Among 14 crystals that contain fluorine, which has an effective electron mass of 0.80 mₑ? We accept a deviation of 0.02 mₑ. The effective electron mass comes from LDA calculations in SIESTA, one candidate at a time. Each candidate's minimum direct gap, taken from earlier calculations:

```
candidate          structure  minimum direct gap (eV)
NaBrF                 I4/mmm                     0.75
Ba3Y2O5F2             I4/mmm                     3.64
SrCdAsF               P4/nmm                     1.04
LiF                rock salt                     9.53
SrBrF                 P4/nmm                     5.24
YTaPb2F12               C222                     4.36
Ba3In2O5F2            I4/mmm                     2.71
InF3               ReO3 type                     4.11
BiTeF                 P6_3mc                     1.35
RbNaPb2F6             P4/mmm                     3.29
KHF2                  I4/mcm                     7.32
PbClF                 P4/nmm                     3.22
SnF4                    C2/c                     2.29
CsCdF3      cubic perovskite                     4.51
```

Among crystals that contain fluorine, those with a larger minimum direct gap mostly have a larger effective electron mass, according to earlier results. The search follows this. Starting with CsCdF3, we obtain 0.38 mₑ. This lies below the target. We move to a larger minimum direct gap and pick SrBrF (5.24 eV). It gives 0.50 mₑ. Assuming a straight line through the last two results, the target lies at a minimum direct gap of about 7.07 eV. We pick KHF2, whose minimum direct gap of 7.32 eV is closest, and get 0.55 mₑ. The result falls short of the target, so a larger minimum direct gap is needed. LiF has 9.53 eV and gives 0.81 mₑ. This crystal fits. No further candidate is needed.